Which of 8 crystals that contain gallium has an effective electron mass of 0.04 mₑ, within 0.01 mₑ? To answer this, we calculated the effective electron mass of the candidates one at a time, with PBEsol+D3(BJ) in GPAW 26.7.0.

The table below lists the band gap of the candidates, taken from calculations carried out earlier.

\begin{tabular}{lr}
\hline
candidate & band gap (eV) \\
\hline
GaInS2 (P-6m2) & 1.0 \\
GaAl3N4 (P-4m2) & 3.2 \\
Al2GaIn3As3P3 (Cm) & 0.6 \\
Ga2InP3 (P3m1) & 1.1 \\
Ga2Au2TeS3 (C2) & 0.8 \\
Ga3SbAsP (Pm) & 0.3 \\
AlGa2As3 (Imm2) & 1.1 \\
GaN (wurtzite) & 1.8 \\
\hline
\end{tabular}

Among crystals that contain gallium, a larger band gap has generally gone together with a larger effective electron mass in earlier results, so the search was steered accordingly. Our starting point was GaAl3N4, for which the calculation gave 0.37 mₑ. That was higher than wanted, so the search continued with Ga3SbAsP, which has a smaller band gap at 0.3 eV. Its result was 0.05 mₑ. This is the crystal that was sought, so the search ended here after two runs.